Using PBE+D3(BJ) in VASP, we compute the minimum optical phonon frequency of 10 crystals of space group Pnma one by one until a candidate reaches 34.76 cm⁻¹ within 0.80 cm⁻¹. Earlier calculations provide the volume per atom of each candidate, listed in the following table.

| candidate | volume per atom (Å³) |
|---|---|
| BaI2 | 41.2 |
| BiSI | 29.9 |
| BiSCl | 25.3 |
| BiSBr | 26.8 |
| AlHO2 | 7.4 |
| Sb2Te3 | 31.6 |
| HgO | 16.9 |
| BaCl2 | 29.4 |
| Sb2Se3 | 26.3 |
| SbOF | 16.4 |

The choice of candidates follows a trend seen in earlier results for crystals of space group Pnma. In these, a larger volume per atom usually comes with a lower minimum optical phonon frequency.

For BiSBr, the first candidate, the calculation gives 27.27 cm⁻¹. This is too low, so we turn to a crystal with a smaller volume per atom: BiSCl, with a volume per atom of 25.3 Å³, gives 27.40 cm⁻¹. The value falls short of the target. We therefore choose HgO, whose volume per atom is smaller at 16.9 Å³, and obtain 35.41 cm⁻¹. The value matches the target of 34.76 cm⁻¹ within the tolerance, so this crystal ends the search after three runs.